For InAg9SnSb (P4mm), the question is which strain along [110] under uniaxial stress brings the mean nearest-neighbour distance to 2.977 Å, within 0.001 Å. Runs with PBE in VASP settle it. For this question the available settings are 0, +0.8, +1.6 and +2.4 %, and the answer must be drawn from among them.

Starting at +1.6 %, we find 2.981 Å.

The value is too high. Since one run alone does not show which way to go, we make a second at 0 %, which gives 2.995 Å.

A linear estimate from the last two runs places the target near +2.06 %. We take the nearest available setting, +2.4 %, and obtain 2.974 Å.

The available settings do not allow the target of 2.977 Å to be met within the tolerance. The two neighbouring settings +1.6 % and +2.4 % bracket it, and +2.4 % comes nearer, with 2.974 Å. A straight line between their results meets the target at about +2.06 %.

The table below lists every run described above, in the order in which it was made.

```
strain (%)  mean nearest-neighbour distance (Å)
1.6                                       2.981
0                                         2.995
2.4                                       2.974
```